Using LDA in VASP, runs on Mo (bcc) are made at several values of share of Mo replaced by Ta until the mean nearest-neighbour distance comes to 2.7859 Å, within 0.0060 Å. Calculations could be carried out only at the following settings: 0, 37.5, 50, 75 and 100 %.

At 37.5 %, the result was 2.7409 Å. The value falls short of the target, and one run alone does not indicate the direction. A second run at 75 % gave 2.7870 Å.

This result falls within the accepted tolerance around the target of 2.7859 Å. No further setting was tested. Exactly 2.7859 Å would correspond to approximately 74.1 %, by interpolation between the runs.